Using PBEsol in Quantum ESPRESSO 7.5, we look for the biaxial strain in the (0001) plane at which the density of Ca2BrN (R-3m) equals 3.57 g/cm³ to within 0.01 g/cm³. Keep in mind that calculations are available only at 0, +0.75, +1.5 and +2.25 %, so the answer has to be one of these settings.

The first run, at 0 %, gives 3.65 g/cm³. So far the result is too high. Recall that stretching a crystal usually lowers its density. Following that, we try +0.75 % next and obtain 3.61 g/cm³. A straight line through the last two runs reaches the target at about +1.50 %. The nearest available setting is +1.5 %, which gives 3.57 g/cm³. This meets the target of 3.57 g/cm³ within the tolerance, so no further runs are needed.